Which of 16 crystals of space group Ama2 has a mean nearest-neighbour distance of 2.54 Å, within 0.03 Å? The mean nearest-neighbour distance is calculated for one candidate at a time, with PET-OMat-S in UPET 0.3.1.

The candidates are listed below together with their known mean atomic mass.

```
candidate,mean atomic mass (u)
CdCu2SiTe4,97.2
Ni2CuSn,74.9
GaCuSiSe4,68.2
ZnCu2GeS4,49.2
ScAl2InN4,33.7
Mn2FeGe,59.6
Nb2VSn,88.9
WMo,139.9
Zn4TeSe2S,72.4
AlGaIn2N4,47.8
Hf3TaSiGe,136.2
Cu2ZnSnS4,54.9
Al2GaBN4,23.8
In2CdS4,67.2
CuAgHgGeTe4,119.4
Ti2NiSn,68.3
```

In the earlier results for crystals of space group Ama2, the mean nearest-neighbour distance was mostly larger for crystals whose mean atomic mass is higher. This trend guided the order in which candidates were examined.

The search begins with WMo, which gives 2.60 Å.

A crystal with a lower mean atomic mass is required, as the last value is too high. Hf3TaSiGe, whose mean atomic mass is 136.2 u, yields 2.71 Å.

Contrary to the rule of thumb, Hf3TaSiGe lies further from the target. The mean atomic mass alone therefore does not decide the result, and the search goes on. With the result too high, CuAgHgGeTe4 is taken next, as its mean atomic mass of 119.4 u is lower. It gives 2.64 Å.

A straight line through the last two results puts the target at a mean atomic mass of about 95.4 u. Of the remaining candidates, CdCu2SiTe4 comes closest with 97.2 u, and it gives 2.62 Å.

Since the value is too high, a candidate with a lower mean atomic mass is chosen. Nb2VSn (88.9 u) gives 2.65 Å.

The result for Nb2VSn has moved away from the target, against the rule of thumb, so the mean atomic mass is not all that counts. The search is continued. With the result too high, Ni2CuSn is taken next, as its mean atomic mass of 74.9 u is lower. It gives 2.56 Å.

The target 2.54 Å is thereby met, so this crystal was taken as the one looked for.